Sought: the biaxial strain in the (0001) plane at which the c-axis product of resistivity and mean free path of Ca2N (R-3m) reaches 233.6 ×10⁻¹⁶ Ω m², within 0.7 ×10⁻¹⁶ Ω m². This is answered by calculations with PBEsol in VASP. Runs can be performed at the following settings only: -1.5, -0.75, 0, +0.75 and +1.5 %.

A first run at 0 % gives 241.5 ×10⁻¹⁶ Ω m². This lies above the target. For a second point, the run at -1.5 % gives 234.1 ×10⁻¹⁶ Ω m². This is close enough to the target. The search was completed in two runs.